With PBE+D3(BJ) in the unnamed plane-wave code, the volume per atom of 11 crystals of two elements is calculated in turn to find one within 0.80 Å³ of 17.25 Å³. The mean atomic mass of each candidate is already known:

| candidate | mean atomic mass (u) |
|---|---|
| CaF2 (fluorite) | 26.0 |
| CoSi2 (fluorite) | 38.4 |
| CaSe (Cmmm) | 59.5 |
| HgF2 (CdI2 type) | 79.5 |
| GaSb3 (Fm-3m) | 108.8 |
| B2O (P-3m1) | 12.5 |
| KBr (rock salt) | 59.5 |
| ZnS (P3_221) | 48.7 |
| Al2Cu (P4/mmm) | 39.2 |
| Al2O3 (Pmm2) | 20.4 |
| YTe (WC type) | 108.3 |

The choice is guided by earlier results for crystals of two elements: where the mean atomic mass is higher, the volume per atom is mostly larger as well. Calculated first, CaF2 gives 13.64 Å³. Too low. Moving to a higher mean atomic mass, the next candidate is Al2Cu (39.2 u), which yields 15.67 Å³. Through the last two results, a straight line meets the target near a mean atomic mass of 49.5 u. ZnS, with 48.7 u, is closest of those left and gives 17.54 Å³. That meets the target of 17.25 Å³, and the search stops after three runs.